This section locates, by PBEsol calculations in the unnamed plane-wave code, the strain along [0001] under uniaxial stress for which the mean nearest-neighbour distance of Ni3Sn2S2 (R-3m) equals 2.319 Å within 0.001 Å. Calculations are available only at -2.4, -1.2, 0, +1.2 and +2.4 %.

We begin at 0 %, which gives 2.315 Å. It is known that stretching a crystal usually moves its atoms apart. As the result was too low, the search moved to +2.4 % and obtained 2.324 Å. Drawing a straight line through the last two results gives about +1.1 % for the target. At +1.2 %, the nearest setting available, the result is 2.319 Å. With this, the search for 2.319 Å is complete after three runs.